A target Fermi velocity among crystals that contain palladium

Which of 17 crystals that contain palladium has a Fermi velocity of 8.113 ×10⁵ m/s, within 0.300 ×10⁵ m/s? The Fermi velocity is calculated with PBE in Quantum ESPRESSO 7.5 for one candidate at a time.

Listed below is the volume per atom of each candidate, taken from earlier calculations.

```json
[
  {"candidate": "PdPt (R-3m)", "volume per atom (Å³)": 15.42},
  {"candidate": "MnPd (R-3m)", "volume per atom (Å³)": 15.22},
  {"candidate": "KInPd (half-Heusler)", "volume per atom (Å³)": 28.97},
  {"candidate": "InNiAgPd (P3m1)", "volume per atom (Å³)": 16.66},
  {"candidate": "Au3Pd (Cu3Au type)", "volume per atom (Å³)": 17.22},
  {"candidate": "InPd (CsCl type)", "volume per atom (Å³)": 17.97},
  {"candidate": "Ni2PdPt (Pmm2)", "volume per atom (Å³)": 13.34},
  {"candidate": "Ni2PdSn (Heusler)", "volume per atom (Å³)": 14.22},
  {"candidate": "TiPd3 (Cu3Au type)", "volume per atom (Å³)": 15.13},
  {"candidate": "Fe2PdPt (P4mm)", "volume per atom (Å³)": 13.98},
  {"candidate": "TiZn2Pd (Heusler)", "volume per atom (Å³)": 14.72},
  {"candidate": "LiPd (CsCl type)", "volume per atom (Å³)": 13.37},
  {"candidate": "Au2PdPt (P2/m)", "volume per atom (Å³)": 16.61},
  {"candidate": "MnPd (NiAs type)", "volume per atom (Å³)": 15.32},
  {"candidate": "Ni2Pd (Immm)", "volume per atom (Å³)": 12.51},
  {"candidate": "Co2Pd (I4/mmm)", "volume per atom (Å³)": 12.51},
  {"candidate": "HgPd (P4/mmm)", "volume per atom (Å³)": 18.05}
]
```

The choice is guided by earlier results for crystals that contain palladium: in these, a larger volume per atom mostly comes with a higher Fermi velocity. For Fe2PdPt, the first candidate, the result is 3.657 ×10⁵ m/s. Next, because the value is too low, comes HgPd, whose volume per atom of 18.05 Å³ is larger. Its result is 9.314 ×10⁵ m/s. On a straight line through the two latest results, the target lies near a volume per atom of 17.19 Å³. Among the remaining candidates, Au3Pd (17.22 Å³) is closest and yields 8.220 ×10⁵ m/s. Since this is within the tolerance of the target value, this crystal is the one that was looked for, found after three runs.